The volume per atom of 10 crystals of the NiAs type is to be calculated with r2SCAN-L in VASP, one candidate at a time, until one meets 18.254 Å³ within 0.600 Å³.

Each candidate's mean atomic mass, already known, appears in the table below.

| candidate | mean atomic mass (u) |
|---|---|
| PdTe | 117.0 |
| MgS | 28.2 |
| AuSi | 112.5 |
| AlP | 29.0 |
| MoP | 63.5 |
| AuPb | 202.1 |
| NbN | 53.5 |
| AuSn | 157.8 |
| AuBi | 203.0 |
| CrP | 41.5 |

Earlier results for crystals of the NiAs type show that those with a higher mean atomic mass mostly have a larger volume per atom, and this guided the choice of candidates.

For the first candidate, AuPb, the calculation gives 26.274 Å³. The result is above the target, so AuSi, with a lower mean atomic mass of 112.5 u, is calculated next and gives 18.414 Å³. The search thus ends with this crystal as the one that was sought.